# Selecting a crystal with a target maximum gap near the Fermi level from tin-doped crystals

Which of 8 tin-doped crystals reaches a maximum gap near the Fermi level of 1.31 eV, within 0.04 eV? To answer this, the maximum gap near the Fermi level is calculated with r2SCAN+rVV10 in VASP 6.6.1, one candidate after another.

The table below gives the change in volume per atom of the candidates, taken from earlier calculations.

| candidate | crystal structure | defect | change in volume (%) |
|---|---|---|---|
| GeBi4Se7 | P-3m1 | Sn-doped, cell of 36 atoms | -0.7 |
| Ge | diamond | Sn-doped, cell of 32 atoms | 1.5 |
| WTe2 | P6_3/mmc | Sn-doped, cell of 24 atoms | -0.6 |
| HgSe | P3_221 | Sn-doped, cell of 24 atoms | -0.5 |
| MnPS3 | C2/m | Sn-doped, cell of 30 atoms | 3.8 |
| GeS | Pnma | Sn-doped, cell of 32 atoms | 1.1 |
| GeSb2Te4 | R3m | Sn-doped, cell of 28 atoms | -1.0 |
| GeBiSbS4 | R3m | Sn-doped, cell of 28 atoms | -0.9 |

Among tin-doped crystals, a larger change in volume per atom has mostly gone together with a larger maximum gap near the Fermi level in earlier results, which provides a guide for the search.

The first candidate is Sn-doped GeBiSbS4, and its maximum gap near the Fermi level is calculated to be 0.39 eV. The result is too low, so a candidate with a larger change in volume per atom is needed, and Sn-doped Ge, at 1.5 %, gives 0.32 eV. Contrary to what the rule of thumb suggests, the value for Sn-doped Ge lies further from the target, and the change in volume per atom clearly does not account for everything. The search proceeds nonetheless. Because the value is below the target, Sn-doped MnPS3 is tried next, since its change in volume per atom of 3.8 % is larger. It returns 1.33 eV. This is accordingly the crystal that the search set out to find.